Our goal is a minimum direct gap of 3.47 eV for Ba2SnO4 (I4/mmm), within 0.01 eV, and the setting we can change is the biaxial strain in the (001) plane. We find it by running r2SCAN calculations in VASP 6.6.1. The crystal structures used here were relaxed beforehand with a different method, PBEsol. It helps to know from the start that runs are possible only at -1.5, 0, +1.5 and +3 % and at no setting in between.

As a starting point we choose +1.5 %, and the calculation gives 3.56 eV. This is too high. From one run alone we cannot tell which way to move, so a second run is made at +3 %. It gives 3.46 eV. That result lies within the tolerance, and we can stop here. The search took two runs.